The aim is to find which of 10 crystals of the WC type has a volume per atom of 14.73 Å³, within 0.40 Å³. The volume per atom is calculated for one candidate at a time, with r2SCAN in GPAW.

The following table lists the mean atomic mass, which is known for every candidate.

| candidate | mean atomic mass (u) |
|---|---|
| CuIr | 127.88 |
| MnFe | 55.39 |
| InPd | 110.62 |
| SiC | 20.05 |
| NbS | 62.48 |
| ZrHf | 134.86 |
| AlCo | 42.96 |
| AlN | 20.49 |
| CoOs | 124.58 |
| NbC | 52.46 |

Among crystals of the WC type, a higher mean atomic mass mostly goes with a larger volume per atom, as earlier results show. The search uses this to choose the next candidate. The first candidate is AlN. Its volume per atom comes out as 8.83 Å³. A result that is too low calls for a higher mean atomic mass. The candidate NbS has 62.48 u. It yields 15.60 Å³. A straight line through the last two points indicates a mean atomic mass of about 57.08 u, and MnFe, whose mean atomic mass of 55.39 u is the nearest among the rest, returns 10.20 Å³. The three runs did not yield a crystal that meets the target of 14.73 Å³. On the basis of the results and the search rule, such a crystal would have a mean atomic mass between 55.39 u and 62.48 u. There is no remaining candidate in that range. The closest value obtained was 15.60 Å³, for NbS.